**Searching tantalum-doped crystals for a target maximum gap near the Fermi level**

Among 12 tantalum-doped crystals, the question is which has a maximum gap near the Fermi level of 1.57 eV, within 0.10 eV. To answer it, candidates are calculated in turn with PBE in VASP. Values of the change in volume per atom for all candidates, known from earlier calculations, are given here.

| candidate | crystal structure | defect | change in volume (%) |
|---|---|---|---|
| TiSiO4 | Cmmm | Ta-doped, cell of 24 atoms | 1.8 |
| NbTl3Se4 | I-43m | Ta-doped, cell of 32 atoms | 0.2 |
| BaTiO3 | R3m | Ta-doped, cell of 35 atoms | -1.4 |
| HfWO5 | Pmma | Ta-doped, cell of 28 atoms | 1.5 |
| HfSiO4 | I4_1/amd | Ta-doped, cell of 36 atoms | -0.1 |
| ZrHfTi2O8 | Imm2 | Ta-doped, cell of 36 atoms | 1.3 |
| BaSn2PbO6 | I-42m | Ta-doped, cell of 30 atoms | 1.6 |
| KLiNb2O6 | R3 | Ta-doped, cell of 30 atoms | 0.1 |
| Zr3HfO8 | Pmm2 | Ta-doped, cell of 24 atoms | -0.3 |
| Zr3GeO8 | I-42m | Ta-doped, cell of 24 atoms | -0.5 |
| Li2TiWO6 | R3 | Ta-doped, cell of 40 atoms | 0.8 |
| NbO2 | I4_1/a | Ta-doped, cell of 24 atoms | 0.1 |

Within tantalum-doped crystals, the maximum gap near the Fermi level has mostly been smaller where the change in volume per atom is larger, according to earlier results. This rule, limited to tantalum-doped crystals, steers the choice of candidates.

First calculated is Ta-doped BaTiO3, and the result is 2.03 eV. The value is too high. A larger change in volume per atom should help, so Ta-doped Zr3GeO8 (-0.5 %) is next. Its result is 3.55 eV. This is a step in the wrong direction. For Ta-doped Zr3GeO8 the change in volume per atom did not predict the result well, which shows that other factors matter too. The search goes on. Since the result lies above the target, we turn to a crystal with a larger change in volume per atom. This is Ta-doped ZrHfTi2O8, at 1.3 %, and it gives 2.41 eV. Because this is too high, we try Ta-doped TiSiO4, which has a larger change in volume per atom (1.8 %), and obtain 1.15 eV. Joining the last two results by a straight line, the target falls at a change in volume per atom of roughly 1.6 %. Among those left, Ta-doped BaSn2PbO6 with 1.6 % is nearest, and its result is 1.49 eV. This crystal meets the target of 1.57 eV, and the search stops after five runs.